Adjusting the share of O replaced by N to reach a target density in VO (rock salt)

Our goal is a density of 6.30 g/cm³ for VO (rock salt), within 0.01 g/cm³, and the setting we can change is the share of O replaced by N. We find it by running PBEsol+U calculations in the unnamed plane-wave code. To answer this, we work with a short list of settings: 0, 50, 75 and 100 %. No other settings can be used for the runs.

The first run, at 0 %, gives 6.21 g/cm³.

A value that is too low at an extreme setting narrows the search a good deal: only the settings on one side are left. Following this, we move on to 75 %. The calculation gives 6.30 g/cm³.

This is within the tolerance, so we stop. In total the search needed two runs.